We determine, through calculations with PBEsol in GPAW 26.7.0, the biaxial strain in the (010) plane at which the volume per atom of In4Au (Ccce) equals 24.008 Å³ within 0.030 Å³. Because the runs could be performed only at -2, -1, 0, +1 and +2 %, the search for the wanted value is restricted to these settings.

A first calculation at -1 % gives 23.807 Å³.

The value so far was too low. Because stretching a crystal usually gives it more volume, the next run used 0 %, which gave 23.995 Å³.

At 0 %, the value of 23.995 Å³ satisfies the target of 24.008 Å³, which completes the search in two runs.